Aim of these runs: find the biaxial strain in the (10-10) plane at which the minimum direct gap of ZnAlAsS (R3m) comes to 0.98 eV within 0.03 eV. Method: PBEsol, program: the unnamed code. My calculations are restricted to 0, +1, +2 and +3 %, so the answer has to come from those runs.

First run at 0 %: 1.18 eV. The first run already sat at an end of the available settings and gave a value that is too high. Only one direction is left to try. I took +2 %, which gives 0.92 eV.

The target is bracketed by 0 % and +2 %. Next run at +1 %: 1.06 eV. No setting reaches 0.98 eV within the tolerance. The neighbouring settings +1 % and +2 % give results on either side of it, but neither is close enough. The closest is +2 %, at 0.92 eV. A straight line between the two results reaches 0.98 eV at about +1.6 %.